The aim is to find the share of Ir replaced by Rh at which the lattice parameter a of Ir (fcc) reaches 3.8331 Å, within 0.0030 Å. This is determined by calculations with PBEsol in VASP. Calculations are available only at the following settings: 0, 25, 50, 75 and 100 %.

Starting at 100 %, the value obtained is 3.7791 Å. With the first run placed at the limit of the range and its value below the target, the choice of direction is fixed. The workflow proceeds to 75 %, for which the result is 3.7914 Å. The direction of the last step was correct, though the target was not yet reached. A run at 50 %, further along, yields 3.8049 Å. Moving in the same direction as before, the next run is made at 0 %. It gives 3.8331 Å. This result is within the tolerance, and the search ends after four runs.